## Volume per atom of La2SO2 (P-3m1) as a function of biaxial strain in the (0001) plane

This section describes a search for the biaxial strain in the (0001) plane that brings the volume per atom of La2SO2 (P-3m1) to 20.65 Å³, within a tolerance of 0.03 Å³. All runs used LAK in VASP. The setting can take only the values 0, +0.8, +1.6 and +2.4 %, and no other values were available for the calculations.

At +2.4 %, the first calculation yields 20.99 Å³. At this point the value is too high. It is known that stretching a crystal usually gives it more volume. Following this, we chose +1.6 %, which gives 20.81 Å³. A straight line through the last two runs reaches the target at about +0.89 %. The nearest available setting is +0.8 %, which gives 20.63 Å³. This is within the tolerance, so the search is complete.